# Matching a chosen elastic constant C44 within crystals that contain arsenic

An elastic constant C44 of 69 GPa, to within 2 GPa, is wanted from among 10 crystals that contain arsenic. The elastic constant C44 is worked out in UPET with PET-OMAD-S, one crystal at a time.

The mean nearest-neighbour distance of every candidate is already known from earlier calculations. The values are these.

```
candidate         structure  mean nearest-neighbour distance (Å)
In3Sb2As              I-4m2                                 2.74
Sr2ScAsO6            P4/mmm                                 2.07
TaVSi2As2              P4mm                                 2.55
In7Sb5As2               R3m                                 2.75
AlAs            zinc blende                                 2.46
SrHg2AsP               P4mm                                 2.74
YCuAs2               P4/nmm                                 2.65
Li2Ga2HgAs             P3m1                                 2.66
AlBAs2                  R3m                                 2.18
Ga4In4Bi4Sb3As          R3m                                 2.73
```

In earlier results for crystals that contain arsenic, the elastic constant C44 was mostly lower where the mean nearest-neighbour distance was larger. This rule, limited to crystals that contain arsenic, informs the selection. The first candidate is SrHg2AsP, with an elastic constant C44 of 0 GPa. Since the value is too low, AlBAs2 is chosen for its smaller mean nearest-neighbour distance of 2.18 Å. Its result is 45 GPa. Below the target, so the search moves to a smaller mean nearest-neighbour distance. Sr2ScAsO6, with 2.07 Å, gives 68 GPa. This is the crystal in question, and the search ends.